Goal: a maximum zone-centre phonon frequency without LO shift of 411.40 cm⁻¹ for Al2AsP (R3m), within 0.60 cm⁻¹, by choosing the biaxial strain in the (0001) plane. Method: PBEsol, run in VASP. Runs are available only at 0, +1.5, +3 and +4.5 %.

The search starts at +4.5 %, which gives 405.07 cm⁻¹.

The first run used an extreme setting. Its value is too low. Only settings on one side remain. The next run uses +1.5 %. It gives 411.59 cm⁻¹. At +1.5 % the result is 411.59 cm⁻¹, close enough to 411.40 cm⁻¹. We stop here, after two runs.